Question: which of the 9 crystals that contain caesium has an effective electron mass of 0.129 mₑ, within 0.020 mₑ? The effective electron mass is calculated with LAK in VASP, one candidate at a time. Structural relaxation was done separately, with r2SCAN.

For each candidate, the band gap is already available from earlier calculations:

| candidate | structure | band gap (eV) |
|---|---|---|
| CsPbI3 | P4/mbm | 2.0 |
| CsScSe2 | R-3m | 1.8 |
| CsKPO3F | Pnma | 5.3 |
| Cs3SbAsI9 | P3m1 | 1.6 |
| CsSnI3 | P4/mbm | 0.7 |
| CsScTl2F6 | I4/m | 4.4 |
| CsAuC2N2 | R-3 | 3.7 |
| CsGeI3 | P4/mbm | 0.5 |
| CsYSe2 | R-3m | 2.4 |

In earlier results for crystals that contain caesium, the effective electron mass is mostly larger where the band gap is larger. This is used to select among the candidates.

For CsScTl2F6, the first candidate, the effective electron mass is 0.532 mₑ.

Too high, so a crystal with a smaller band gap is next: Cs3SbAsI9, with band gap 1.6 eV. It gives 0.272 mₑ.

The result exceeds the target. Next: CsGeI3, whose band gap is smaller (0.5 eV). Result: 0.095 mₑ.

The last two results, joined by a straight line, place the target near a band gap of 0.7 eV. CsSnI3, with 0.7 eV, comes nearest and gives 0.125 mₑ.

This crystal is the one sought, and the search ends.